# A target substitution energy among nitrogen-doped crystals that contain oxygen

Which of the 8 nitrogen-doped crystals that contain oxygen has a substitution energy of 2.3 eV, within 0.1 eV, is found by calculating candidates in turn with PBEsol in Quantum ESPRESSO.

From earlier calculations, the change in volume per atom of every candidate is known. The values are:

| candidate | crystal structure | defect | change in volume (%) |
|---|---|---|---|
| Al6O | R-3m | N-doped, cell of 28 atoms | 0.489 |
| RbLaTiO4 | I4mm | N-doped, cell of 35 atoms | 0.357 |
| RuO2 | P4_2/mnm | N-doped, cell of 24 atoms | 0.354 |
| GeO2 | P4_2/mnm | N-doped, cell of 24 atoms | 0.907 |
| KLaTi2O6 | Pmm2 | N-doped, cell of 40 atoms | 0.596 |
| TiSi3O8 | Immm | N-doped, cell of 36 atoms | 0.697 |
| LaO | rock salt | N-doped, cell of 32 atoms | 0.552 |
| IrRuO4 | Cmmm | N-doped, −1.5% biaxial strain in the (100) plane, cell of 24 atoms | 0.084 |

For nitrogen-doped crystals that contain oxygen, earlier results indicate that the substitution energy is mostly higher where the change in volume per atom is larger. The choice of candidates follows this trend.

For N-doped TiSi3O8, the first candidate, the calculated substitution energy is 4.8 eV.

Too high. Next is a crystal with a smaller change in volume per atom, namely N-doped RuO2 (0.354 %), which gives 2.3 eV.

This is the crystal that was looked for. The search took two runs.